Finding the biaxial strain in the (100) plane at which ZrHf3N2 (Amm2) has a desired strain normal to the plane

Using VASP 6.6.1 with PBE, we searched for the biaxial strain in the (100) plane that brought the strain normal to the plane of ZrHf3N2 (Amm2) to 0.4 %, within a tolerance of 0.1 %. Only the settings -1.5, -0.75, +0.75 and +1.5 % were available for the calculations.

A first calculation was performed at +1.5 % and yielded −0.7 %. Because a crystal that is stretched in a plane usually gets thinner across it and the last result was too low, the search proceeded to −0.75 %. This run gave 0.4 %. The target of 0.4 % was thus met within the tolerance, and no further runs were made.